Which strain along [100] under uniaxial stress gives WMo3 (P2/m) the desired mean nearest-neighbour distance

We ask at which strain along [100] under uniaxial stress the mean nearest-neighbour distance of WMo3 (P2/m) reaches 2.704 Å, within 0.001 Å. PBEsol calculations in Quantum ESPRESSO answer this. Calculations are available only at 0, +1.5, +3 and +4.5 %.

A first run at 0 % yields 2.711 Å. The search began at an end of the available settings. That result exceeds the target. The next candidate is +3 %, on the only side left. It yields 2.699 Å. The last two runs suggest, by a straight line, about +1.7 %. The closest setting we can use is +1.5 %. It yields 2.704 Å. The tolerance is met, and the search ends here.

Below, the runs appear in the order in which they were carried out.

```
strain (%),mean nearest-neighbour distance (Å)
0,2.711
3,2.699
1.5,2.704
```